Looking through crystals that contain tantalum for a suitable formation energy

This part looks for a crystal among 13 crystals that contain tantalum whose formation energy is -0.5307 eV/atom, with a tolerance of 0.0500 eV/atom. Candidates are calculated one after the other with r2SCAN, using GPAW 26.7.0.

Each candidate's mean atomic mass is known in advance and appears in the table below.

| candidate | mean atomic mass (u) |
|---|---|
| TaNb3W4 (Cmmm) | 149.38 |
| Ta2CrMoP4 (P3m1) | 79.22 |
| TaGe2B (P3m1) | 84.25 |
| TaNbTe8 (P422) | 129.47 |
| TaAlPb2O6 (Fm-3m) | 71.83 |
| Ta2Nb2V3N7 (C2/m) | 57.04 |
| TaWMoP3 (Cm) | 92.28 |
| Ta3InC (Pm-3m) | 133.94 |
| TaWMoN3 (R3) | 83.79 |
| Ta2CuRu (P4/mmm) | 131.63 |
| ZrTaSi2 (Pmmm) | 82.09 |
| Ti2Ta2Cu5Ag (P4mm) | 88.32 |
| HfTa2NbC4 (P2/m) | 85.17 |

The choice of candidates was guided by a trend seen in earlier results for crystals that contain tantalum: those with a higher mean atomic mass mostly have a higher formation energy. Starting with ZrTaSi2, the formation energy comes out as -0.3559 eV/atom. This is too high, so the next candidate has a lower mean atomic mass: TaAlPb2O6, with 71.83 u. It gives -2.4110 eV/atom. The last two results give a straight line. The target lies at a mean atomic mass of about 81.22 u. Of the candidates left, Ta2CrMoP4 is closest (79.22 u). It gives -0.7381 eV/atom. Since no untried candidate has a mean atomic mass between 79.22 u and 82.09 u, which is where the results and the search rule place the wanted crystal, the search ends without a result. ZrTaSi2 came closest, with -0.3559 eV/atom.